Which of 11 crystals of space group R3m that contain phosphorus has a minimum optical phonon frequency of 52.2 cm⁻¹, to within 1.0 cm⁻¹? The minimum optical phonon frequency is calculated for one candidate after another with r2SCAN in the unnamed plane-wave code.

The mean atomic mass is already known for each candidate and is listed below.

| candidate | mean atomic mass (u) |
|---|---|
| Al5SbAs3P | 51.2 |
| Al4SbAs2P | 51.3 |
| In7As6P | 91.7 |
| Ga5As3P2 | 63.5 |
| Al3B2AsP4 | 30.1 |
| Al2Ga3P5 | 41.8 |
| Ga5SbAs3P | 72.6 |
| AlGa3P4 | 45.0 |
| Al5SbAsP3 | 42.5 |
| Rb4CdAsP | 80.0 |
| Al3In2AsP4 | 50.9 |

Guiding the choice is a rule from earlier results for crystals of space group R3m that contain phosphorus: as mean atomic mass rises, minimum optical phonon frequency mostly falls. A first calculation on In7As6P yields 26.0 cm⁻¹. Since the result is too low, Al4SbAs2P is chosen next for its lower mean atomic mass of 51.3 u, and it gives 52.7 cm⁻¹. With this result the crystal that was looked for has been found.